At what biaxial strain in the (001) plane does the volume per atom of Rb2PdCl4 (P4/mmm) reach 34.258 Å³, within 0.070 Å³? Calculations with PBE in GPAW were used to find out. Calculations are available only at the following settings: 0, +0.8, +1.6 and +2.4 %.

A first calculation at +1.6 % yields 34.858 Å³. The value so far is too high. Since stretching a crystal usually gives it more volume, the next setting to try is 0 %, which gives 34.130 Å³. With the target bracketed by 0 % and +1.6 %, the next setting is +0.8 %, between them. The result is 34.492 Å³. Neither 0 % nor +0.8 % gives a result within the tolerance, although these two neighbours enclose the target of 34.258 Å³. A straight line between their results reaches the target near +0.28 %. The best available setting is 0 %, which gives 34.130 Å³.